**Finding the biaxial strain in the (001) plane that gives BaCo2CN (Fmmm) the wanted strain normal to the plane**

I searched for the biaxial strain in the (001) plane that gave BaCo2CN (Fmmm) a strain normal to the plane of 2.1 % within 0.2 %, calculating each setting with PBEsol in VASP. The set of settings open to calculation was -3, -1.5, +1.5 and +3 %, and nothing else.

My first run was at -1.5 %. It gave 1.1 %. With the result too low, I used the fact that a crystal that is stretched in a plane usually gets thinner across it to pick the side of the next step. -3 % gave 2.1 %. Since that was close enough to 2.1 %, no further runs were needed.